Calculations with PET-OMat-S, performed in UPET 0.3.1, are used to determine the share of In replaced by Al at which InAs (wurtzite) attains a density of 5.25 g/cm³, to within 0.09 g/cm³. The set of settings at which calculations were possible is limited to 0, 33.3, 66.7, 83.3 and 100 %.

Calculated at 83.3 %, the value is 3.96 g/cm³.

The value lies below the target. To establish the direction in which to proceed, a second run is made at 100 %, with the result 3.59 g/cm³.

A linear estimate from the last two runs places the target near 25 %. The closest setting that can be used is 33.3 %, and there the value is 4.87 g/cm³.

A straight line through the last two results reaches the target at about 13 %. The nearest available setting is 0 %, which gives 5.31 g/cm³.

With 5.31 g/cm³ at 0 %, the target of 5.25 g/cm³ is reached within the tolerance after four runs in total.